NaLuTi2O6 (Amm2): setting the density by varying the pressure

The question is at which pressure the density of NaLuTi2O6 (Amm2) reaches 5.562 g/cm³, within 0.020 g/cm³. This is answered by calculations with PBE in the unnamed plane-wave code. Calculations can be carried out at 0, 2.5, 5 and 7.5 GPa only.

Starting at 0 GPa, the result is 5.457 g/cm³. The value so far is too low. Since pressure raises the density, the next run uses 2.5 GPa, which gives 5.576 g/cm³. That lies within the tolerance, and no further runs were needed. Interpolating between the runs, a value of exactly 5.562 g/cm³ is estimated at about 2.21 GPa.